The workflow varies the pressure for Al2CoAg (Heusler). It stops when the calculated Fermi velocity is within 0.010 ×10⁵ m/s of 5.492 ×10⁵ m/s. All runs use SCAN in VASP. Structure relaxation was done in a separate step with r2SCAN. The available settings are limited to 0, 2.5, 5, 7.5 and 10 GPa.

A first calculation is made at 0 GPa. It returns 5.228 ×10⁵ m/s. An extreme setting was used first. Its result is too low. This leaves the settings on one side only. The workflow selects 5 GPa from them and obtains 5.363 ×10⁵ m/s.

A linear estimate from the last two runs puts the target near 9.8 GPa. The closest setting that can be used is 10 GPa. It gives 5.487 ×10⁵ m/s. The result matches the target of 5.492 ×10⁵ m/s within the tolerance. No further runs are needed.